At which pressure does the mean nearest-neighbour distance of Mo3Ge (Pm-3n) come to 2.521 Å, within 0.001 Å? This is answered with PBEsol in GPAW 26.7.0. Values can be obtained at 0, 1.5, 3, 4.5 and 6 GPa, but not in between.

The search starts at 0 GPa. This gives 2.526 Å. So far the value is too high. It is known that pressure usually brings the atoms closer together. The search therefore moves to 1.5 GPa, which gives 2.522 Å. That is within the tolerance, so no further run is needed.